We look for the thickness of a film with (11-20) faces that brings the mean nearest-neighbour distance of Zn3HgS4 (P3m1) to 2.267 Å, allowing a tolerance of 0.002 Å. The calculations use PBEsol in VASP. Calculations are available only at 3.9, 5.8, 7.7 and 9.6 Å, so the answer has to be one of these settings.

The first run, at 5.8 Å, gives 2.294 Å. The result lies above the target, and the direction is not yet known, so we add a run at 3.9 Å. It gives 2.266 Å. Since this is within the tolerance of the target value, the search is complete after two runs.